Calculations with LDA in SIESTA are used to search 12 crystals that contain iron. The target is a density of 10.341 g/cm³, with a tolerance of 0.300 g/cm³. One candidate is calculated at a time. Each candidate is listed with its mean atomic mass, which is known beforehand.

```
candidate           mean atomic mass (u)
FeNiB2 (Pmc2_1)                    34.04
CaFeO2 (P4/mmm)                    31.98
FePd (CsCl type)                   81.13
FeAu (R-3m)                       126.41
Fe2NiPt (P2/m)                     91.37
MnFePdPt (Pmm2)                   103.07
TaAl10Fe (P312)                    42.22
TiFe2O4 (spinel)                   31.94
Ba2NbFeO6 (P4/mmm)                 51.94
VFe3 (Cu3Au type)                  54.62
Fe3Sn (Cu3Au type)                 71.56
Fe4Co3Ni (Cmmm)                    57.36
```

The choice is guided by a trend. For crystals that contain iron, those with a higher mean atomic mass mostly show a higher density. We begin with TiFe2O4. The result is 5.160 g/cm³. The result lies below the target. We therefore turn to a crystal with a higher mean atomic mass: FePd, at 81.13 u. Its value is 10.334 g/cm³. The search is complete after two runs. This is the crystal sought.